One candidate at a time, the Debye temperature of 15 crystals with the cubic perovskite structure is calculated with PET-OMAD-S in UPET until one comes to 238.19 K within 20.00 K.

The mean atomic mass of each candidate is already known and is listed below.

| candidate | mean atomic mass (u) |
|---|---|
| CsPbI3 | 144 |
| LaGaSe3 | 89 |
| CsCaH3 | 35 |
| KMgH3 | 13 |
| BaSnO3 | 61 |
| RbCdCl3 | 61 |
| RbGeI3 | 108 |
| NbPbO3 | 70 |
| ZrSnO3 | 52 |
| HfPbO3 | 87 |
| BaNbO3 | 56 |
| CaSnO3 | 41 |
| CsPbBr3 | 116 |
| SrSnO3 | 51 |
| CsCdF3 | 60 |

Among crystals with the cubic perovskite structure, a higher mean atomic mass has mostly gone with a lower Debye temperature in earlier results. The choice follows this.

1. Candidate one is CaSnO3: 563.98 K.
2. The last result is too high, so a crystal with a higher mean atomic mass comes next: RbGeI3, at 108 u. It gives 158.04 K.
3. Drawing a straight line through the last two points gives a mean atomic mass of roughly 95 u. Nearest among the rest is LaGaSe3 (89 u), yielding 237.25 K.

The search ends with this crystal, which meets the target after three runs.